Which of these 10 crystals of space group Pmn2_1 reaches a band gap of 0.9 eV? A miss of up to 0.1 eV is allowed. We compute the band gap of one candidate after another, using rVV10 in VASP 6.6.1. Below is the mean nearest-neighbour distance for each candidate. These values come from earlier calculations.

```
candidate  mean nearest-neighbour distance (Å)
WTe2                                     2.797
Sn2SeS                                   2.751
GeSnTe2                                  2.921
SnO                                      2.172
GeSnSe2                                  2.721
GeSnS2                                   2.579
GeSnO2                                   2.039
Pd2GeSn                                  2.627
Ge2SeS                                   2.543
PbO                                      2.282
```

Among crystals of space group Pmn2_1, a larger mean nearest-neighbour distance mostly goes with a smaller band gap. We use this to choose the next candidate.

GeSnTe2 comes first. Its band gap is 0.2 eV. The value falls short. We choose GeSnS2 next, since its mean nearest-neighbour distance, 2.579 Å, is smaller. It gives 0.9 eV. This crystal meets the target of 0.9 eV. The search is complete.